Among 11 crystals of space group R-3m that contain oxygen, we look for a density of 7.09 g/cm³, within 0.30 g/cm³, by computing one candidate at a time with PBEsol in the unnamed plane-wave code.

The following table gives the known mean atomic mass of each candidate.

```
candidate    mean atomic mass (u)
PdIrO2                      82.66
Fe4C3O                      34.43
Mg3ZnO4                     25.29
Zr2Hf2TiO10                 49.82
MgCdO2                      42.18
Zr4C3O                      52.12
Ca3Ta2O8                    46.93
Ti2CO                       30.94
Mg3ZnSi2O8                  23.03
CdCoO2                      50.84
NiAuO2                      71.92
```

For crystals of space group R-3m that contain oxygen, a higher mean atomic mass mostly goes with a higher density in earlier results. We use this trend to choose the next candidate. For Ti2CO, the first candidate, the calculation gives 5.26 g/cm³. To bring the value up, we move to Ca3Ta2O8, which has a higher mean atomic mass (46.93 u). Its result is 5.45 g/cm³. Since the result is too low, the next candidate has a higher mean atomic mass. Zr4C3O (52.12 u) gives 6.88 g/cm³. With this result inside the tolerance, the search identifies this crystal and concludes after three runs.